Choosing one of the crystals of space group Imm2 that contain nitrogen by its density

In this part I wanted to find out which of 14 crystals of space group Imm2 that contain nitrogen has a density of 12.443 g/cm³, within 0.300 g/cm³. I calculated the density for one candidate at a time with PBEsol in VASP 6.6.1. Before calculating anything, I listed the known mean atomic mass of every candidate.

| candidate | mean atomic mass (u) |
|---|---|
| WMoN2 | 77 |
| HfVN2 | 64 |
| TaNbN2 | 75 |
| HfTaCrN3 | 76 |
| TiMo3N2 | 61 |
| Al3As2N | 41 |
| TiCr3N2 | 39 |
| TiNbVN3 | 39 |
| AlGa4In2N7 | 45 |
| As3N5 | 37 |
| TiW3N2 | 105 |
| BaGe6N8 | 46 |
| Ga5As3N2 | 60 |
| Ti2NbMoN2 | 52 |

Among crystals of space group Imm2 that contain nitrogen, a higher mean atomic mass mostly goes with a higher density, according to earlier results. This helped me decide which candidate to try.

1. For HfVN2, the first candidate, I got a density of 10.541 g/cm³.
2. Since the result was below the target, I moved to a higher mean atomic mass and tried HfTaCrN3 (76 u), which gave 12.300 g/cm³.

This crystal matches the target of 12.443 g/cm³ within the tolerance, which ended my search.